Our target is a density of 4.711 g/cm³ for MnHO2 (P2_1/c), within 0.030 g/cm³. We vary the pressure and calculate each setting with PBEsol in VASP. The answer has to come from a fixed set of settings, because runs are possible only at 0, 4, 8 and 16 GPa.

The first run, at 4 GPa, gives 4.656 g/cm³.

The last value is too low, and pressure raises the density. So we step to 16 GPa, where the calculation returns 5.043 g/cm³.

The target lies between the results at 4 GPa and 16 GPa, so we run next at 8 GPa, between the two. It gives 4.795 g/cm³.

No available setting meets the tolerance. The target of 4.711 g/cm³ falls between 4 GPa and 8 GPa, of which 4 GPa comes closer with 4.656 g/cm³. Interpolating linearly between them, we expect the target at roughly 5.6 GPa.